# Adjusting strain along [001] under uniaxial stress to reach a chosen Fermi velocity for Zr2CN (P4/mmm)

We want the strain along [001] under uniaxial stress that brings the Fermi velocity of Zr2CN (P4/mmm) to 8.15 ×10⁵ m/s, give or take 0.01 ×10⁵ m/s. Calculations with PBE, run in CP2K, are used to find it. The set-up allows -3, -1.5, 0, +1.5 and +3 % only, so any answer has to come from one of these.

A first calculation at 0 % comes out at 8.03 ×10⁵ m/s.

That is too low, and one run does not show which way to go, so a second run is made at +1.5 %. It gives 7.97 ×10⁵ m/s.

The last two runs, joined by a straight line, point to roughly -3.0 %. Running at -3 %, the nearest available, gives 8.15 ×10⁵ m/s.

This meets the target of 8.15 ×10⁵ m/s to within the tolerance, and the search ends.